We screen 8 crystals that contain cadmium for an elastic constant C11 of 229 GPa, within 6 GPa, calculating one candidate after another with MACE-MPA-0 in MACE.

Earlier calculations provide the volumes per atom below for the candidates.

| candidate | volume per atom (Å³) |
|---|---|
| Ti3Cd2O8 (R-3m) | 13.27 |
| MgZn2CdTe4 (P-4m2) | 32.68 |
| CdZnS2 (P3m1) | 23.14 |
| GdCdHg (P6_3/mmc) | 25.04 |
| Zn2CdCu2O5 (R3m) | 12.97 |
| CdPbO3 (cubic perovskite) | 14.76 |
| Mg2Cd2TeS3 (P3m1) | 27.03 |
| InCdSbS (R3m) | 31.25 |

Earlier results for crystals that contain cadmium show that those with a larger volume per atom mostly have a lower elastic constant C11, which guides the choice.

The search begins with GdCdHg, at 121 GPa. Too low, so we move to a smaller volume per atom: Ti3Cd2O8, with 13.27 Å³, gives 251 GPa. A straight line through the last two points meets the target at a volume per atom of about 15.26 Å³, so CdPbO3 (14.76 Å³) is next. It gives 206 GPa. Of the values computed in three runs, the one for Ti3Cd2O8 (251 GPa) came closest. By those results and the search rule, the wanted crystal should have a volume per atom between 13.27 Å³ and 14.76 Å³. No untried candidate falls there, so the search ends without a result.